The biaxial strain in the (0001) plane at which Hf3Ge3N8 (P-6) reaches a given density

For Hf3Ge3N8 (P-6), the density should be 7.15 g/cm³, within 0.02 g/cm³. Which biaxial strain in the (0001) plane gives this? PBEsol calculations in Quantum ESPRESSO 7.5 are used to find out. We can run the calculation at -2, -1, 0, +1 and +2 % only.

At 0 %, the first run gives 7.04 g/cm³. The current value is too low. Physics tells us that stretching a crystal usually lowers its density. This points to −2 %, which gives 7.24 g/cm³. A straight line through the last two runs reaches the target at about −1.1 %. The nearest available setting is −1 %. It gives 7.14 g/cm³. This is within the tolerance of the target value. We stop here after three runs.